## Volume per atom of TiAl (P4/mmm) as a function of biaxial strain in the (100) plane

For TiAl (P4/mmm), the biaxial strain in the (100) plane is sought at which the volume per atom equals 16.04 Å³, within 0.05 Å³. Calculations with PBE, carried out in GPAW 26.7.0, provide the answer. Calculations can be performed only at the following settings: -2.4, -1.2, 0, +1.2 and +2.4 %.

Starting at 0 %, one obtains 16.24 Å³. At this stage the result is too high. It is known that stretching a crystal usually gives it more volume, and the search therefore moves to -2.4 %, where the value is 15.79 Å³. On a linear estimate from the preceding two runs, the target should be met near -1.1 %. The next run is at -1.2 %, the nearest setting available, and gives 16.01 Å³. It agrees with the target of 16.04 Å³ within the tolerance, which concludes the search.